For Cr3GaB4 (Pmmm), the aim is a density of 6.327 g/cm³ within 0.010 g/cm³. The biaxial strain in the (001) plane is varied, and each setting is calculated with revTPSS in VASP. The available settings for this search are 0, +1.2, +2.4 and +3.6 %, so the answer has to be taken from these alone.

We begin at 0 %, which yields 6.528 g/cm³. With the value too high, the choice of the next setting follows from the fact that stretching a crystal usually lowers its density. Accordingly, +1.2 % is tried next, and it yields 6.427 g/cm³. Drawing a straight line through the two most recent points gives roughly +2.4 % for the target. The closest setting we can use is +2.4 %, and it yields 6.326 g/cm³. This is within the tolerance of the target, so the search ends here.